**Finding the biaxial strain in the (0001) plane that gives RbScO2 (P6_3/mmc) the wanted volume per atom**

Task: find the biaxial strain in the (0001) plane at which the volume per atom of RbScO2 (P6_3/mmc) reaches 14.64 Å³, within 0.06 Å³. Each trial is a PBE calculation in the unnamed code. The settings that can be run are -4.5, -3, -1.5 and 0 %, and nothing in between.

We start at 0 % and obtain 14.97 Å³. So far the result is too high, and it is known that stretching a crystal usually gives it more volume. The search therefore continues with −3 % and obtains 14.23 Å³. From a linear estimate based on the last two runs, the target lies near −1.3 %. The closest setting we can use is −1.5 %, giving 14.60 Å³. That is close enough to 14.64 Å³ to lie within the tolerance, so the search stops after three runs.